In this exercise we ask at which pressure the minimum direct gap of KLaSn2O6 (P4/mmm) reaches 2.64 eV, within 0.03 eV. We answer it with PBE calculations in FLEUR. Keep in mind that the geometries come from an earlier relaxation with r2SCAN. For this exercise, a calculation can be done at 0, 2.5, 5, 7.5 and 10 GPa, but not in between or beyond these values.

The first run, at 0 GPa, gives 2.12 eV. We began at one end of the range and got a value below the target. The search can only continue in one direction now. Trying 2.5 GPa gives 2.30 eV.

A straight line through the last two runs reaches the target at about 7.2 GPa. The nearest available setting is 7.5 GPa, and it gives 2.63 eV. We are within the tolerance now, and the search stops.